I searched for the biaxial strain in the (001) plane at which the calculated strain normal to the plane of SnGeSiC (Cm) equals 1.23 % within 0.20 %. All runs used PET-MAD-S 1.6 in UPET. Only a fixed set of settings could be run, namely -3, -1.5, +1.5 and +3 %.

A first run at +1.5 % resulted in -1.06 %. The last result was too low, and because a crystal that is stretched in a plane usually gets thinner across it, the following run used -3 %. It returned 2.28 %.

A straight line through the last two runs reaches the target at about -1.6 %. The nearest available setting is -1.5 %, and it gave 1.09 %. The result meets the target of 1.23 % within the tolerance, which ended the search after three runs.